A target elastic constant C33 among crystals of space group P4/mmm

Using PET-OMat-S in UPET 0.3.1, we calculate the elastic constant C33 of 12 crystals of space group P4/mmm one after the other until one of them comes within 10.00 GPa of 392.55 GPa. The candidates and their mean nearest-neighbour distance, as known from earlier calculations, are these:

| candidate | mean nearest-neighbour distance (Å) |
|---|---|
| Sr2NbVO6 | 2.1694 |
| NiCu2Ru | 2.5437 |
| Sr2ScVO6 | 2.1023 |
| Cd2Cu2N | 2.2528 |
| HfCrN2 | 2.1819 |
| Mn4FeNi5 | 2.5124 |
| LuIn2Pt | 3.0287 |
| Sr2VPtO6 | 2.1184 |
| TaVRh2 | 2.6786 |
| Sr2MnOsO6 | 2.1237 |
| ZnAl3Ni4 | 2.4856 |
| CrW2O9 | 1.9081 |

In crystals of space group P4/mmm, as earlier results show, the elastic constant C33 mostly decreases as the mean nearest-neighbour distance becomes larger. This served as our guide in the search.

First we calculate Sr2NbVO6 and obtain 313.91 GPa. The last result falls short, so we go to CrW2O9, where the mean nearest-neighbour distance is smaller (1.9081 Å). The calculation gives 399.31 GPa. This is the crystal we were looking for, so the search ends here.